### Selecting from crystals that contain carbon by static permittivity

We search among 15 crystals that contain carbon for one with a static permittivity of 9.00 within 0.40, computing one candidate after the other with PBE in VASP 6.6.1.

For each candidate, the table gives the minimum direct gap known from earlier calculations.

```
candidate    structure  minimum direct gap (eV)
GeC        zinc blende                      3.2
GeSiC2           P-4m2                      1.9
LiBC          P6_3/mmc                      1.4
Si5GeC6           P31m                      2.4
BaCNClO         P2_1/m                      5.4
CaC2            I4/mmm                      2.4
TiCO4         I4_1/amd                      2.2
MgCN2             R-3m                      4.6
SnCO4              I-4                      3.2
ZnCdC2O6           R-3                      3.9
Si3CO8              C2                      5.8
SrC2            I4/mmm                      2.5
KSrCO3F          P-6m2                      4.1
GeC           wurtzite                      2.8
SiSnC2           P-4m2                      2.0
```

To choose candidates, we use a trend from earlier results: among crystals that contain carbon, a larger minimum direct gap mostly comes with a lower static permittivity.

A first calculation for ZnCdC2O6 yields 10.41. The value lies above the target, so the next candidate has a larger minimum direct gap: MgCN2 at 4.6 eV, giving 8.81. With this the target 9.00 is reached, and this crystal is our answer. The search uses two runs.